Adjusting the band gap of Al2AsP (R3m) by biaxial strain in the (11-20) plane

The question addressed here is which biaxial strain in the (11-20) plane gives Al2AsP (R3m) a band gap of 1.131 eV, with a tolerance of 0.040 eV. The answer is obtained from PBE+D3(BJ) calculations in GPAW. Runs can be carried out at -3.6, -2.4, -1.2 and 0 % only.

At 0 %, the starting point, the calculation returns 1.349 eV. With the first run placed at the limit of the range and its value above the target, the choice of direction is fixed. The workflow proceeds to -2.4 %, for which the result is 1.011 eV. A straight line through the last two runs reaches the target at about -1.5 %. The nearest available setting is -1.2 %, which gives 1.210 eV. The workflow reports no setting within the tolerance. The target of 1.131 eV falls between the results for the adjacent settings -2.4 % and -1.2 %. The smaller deviation occurs at -1.2 %, which gives 1.210 eV, and a straight-line interpolation between the two results reaches the target at about -1.7 %.